# Matching a target formation energy within a set of crystals that contain tantalum

Among 13 crystals that contain tantalum, we look for a formation energy of -1.057 eV/atom, give or take 0.100 eV/atom. The candidates are calculated one after another using LAK in VASP 6.6.1.

Here is the mean nearest-neighbour distance of each candidate, as found in earlier calculations.

| candidate | mean nearest-neighbour distance (Å) |
|---|---|
| LuTaO4 (P-4m2) | 2.07 |
| Ba2LaTaO6 (P4/mmm) | 2.29 |
| TaRuP (half-Heusler) | 2.54 |
| Ta7Ir (Pm-3) | 2.70 |
| LiTaCu2S4 (P-42m) | 2.35 |
| TaW2CN2 (P3m1) | 2.20 |
| Cs2TaNbO6 (Fm-3m) | 2.25 |
| K2TaNbO6 (Fm-3m) | 2.17 |
| TaNbSi2 (Pmmm) | 2.61 |
| TaW (P4/nmm) | 2.81 |
| TaAu (P4/nmm) | 2.87 |
| HfTaN2 (P-6m2) | 2.26 |
| ZrTa2SiC4 (P3m1) | 2.03 |

Earlier results for crystals that contain tantalum show that those with a larger mean nearest-neighbour distance mostly have a higher formation energy. We use this to guide the choice.

1. First up is TaRuP. Its formation energy is -0.594 eV/atom.
2. We need to come down, so we try a smaller mean nearest-neighbour distance: LiTaCu2S4 at 2.35 Å, which gives -1.021 eV/atom.

That matches the target of -1.057 eV/atom, so this is the crystal we were looking for, found after two runs.